To find which of 11 crystals that contain bismuth reaches a minimum direct gap of 2.8 eV to within 0.1 eV, candidates were calculated in turn using PBE+D3(BJ) as implemented in VASP. The table below gives the known mean atomic mass of every candidate.

<table>
<tr><th>candidate</th><th>structure</th><th>mean atomic mass (u)</th></tr>
<tr><td>TiHgBi2O6</td><td>P4mm</td><td>76.2</td></tr>
<tr><td>LiBiBr4</td><td>C2/m</td><td>89.3</td></tr>
<tr><td>AuBiAsBr</td><td>R3m</td><td>140.2</td></tr>
<tr><td>BiTeI</td><td>P6_3mc</td><td>154.5</td></tr>
<tr><td>BaMg2Bi2</td><td>P-3m1</td><td>120.8</td></tr>
<tr><td>BiSBr</td><td>Pnma</td><td>107.0</td></tr>
<tr><td>BiSbTeSe2</td><td>P2/m</td><td>123.3</td></tr>
<tr><td>Zn3Bi2S2Cl8</td><td>C2/m</td><td>64.1</td></tr>
<tr><td>BaBiS2F</td><td>P4/nmm</td><td>85.9</td></tr>
<tr><td>Cu2BiSbTe4</td><td>P2_1/m</td><td>121.0</td></tr>
<tr><td>Bi2Sb2TeSe4S</td><td>Pm</td><td>113.7</td></tr>
</table>

Earlier results for crystals that contain bismuth show that those with a higher mean atomic mass mostly have a smaller minimum direct gap, and this trend guided the choice.

A calculation for Bi2Sb2TeSe4S, the first candidate, yields 0.4 eV. As the value is below the target, TiHgBi2O6 is chosen next for its lower mean atomic mass of 76.2 u, and it gives 2.1 eV. Too low a value calls for a lower mean atomic mass, so Zn3Bi2S2Cl8, with 64.1 u, follows and gives 2.8 eV. This crystal is therefore the one that was sought, and the search ended there.